## Identifying a crystal with a prescribed ionisation energy among films with (11-20) faces

The question considered here is which of 12 films with (11-20) faces reaches an ionisation energy of 5.6 eV to within 0.1 eV. Calculations in VASP with PBEsol address it, candidate by candidate.

Previous calculations have established the band gap of each candidate. The table below presents these values.

```
candidate	crystal structure	film	band gap (eV)
Zn4CdSeS4(11-20)	R3m	5.8 Å	2.1
ScInPN(11-20)	R3m	5.6 Å	1.0
MgGeN2(11-20)	R3m	6.4 Å	1.0
Al2Ga3P5(11-20)	R3m	3.9 Å	1.9
MgZnO2(11-20)	R-3m	7.5 Å	0.9
Cd2Si2AsP3(11-20)	–	8 Å, As at the surface	0.5
GaIn4As3P2(11-20)	R3m	6.3 Å	0.4
In3Sb2P(11-20)	P3m1	6.7 Å	0.3
KIO3(11-20)	R3m	12.3 Å	2.7
Mg2ZnCdO4(11-20)	P3m1	5.0 Å	1.8
Ge3Pb2Te5(11-20)	–	10 Å, Pb at the surface	0.2
Li4CuAuSb2(11-20)	R3m	11.3 Å	0.2
```

In selecting candidates, use is made of the observation, based on earlier results for films with (11-20) faces, that a larger band gap is mostly associated with a higher ionisation energy. As the first candidate, In3Sb2P(11-20) is calculated, yielding an ionisation energy of 4.8 eV. This value is too low, so a crystal with a larger band gap is considered next: ScInPN(11-20), whose band gap is 1.0 eV. It gives 4.9 eV. The result is below the target, which points to a crystal with a larger band gap. For Mg2ZnCdO4(11-20), with a band gap of 1.8 eV, the value obtained is 5.7 eV. The target is met by Mg2ZnCdO4(11-20), at 5.7 eV, after three runs in total.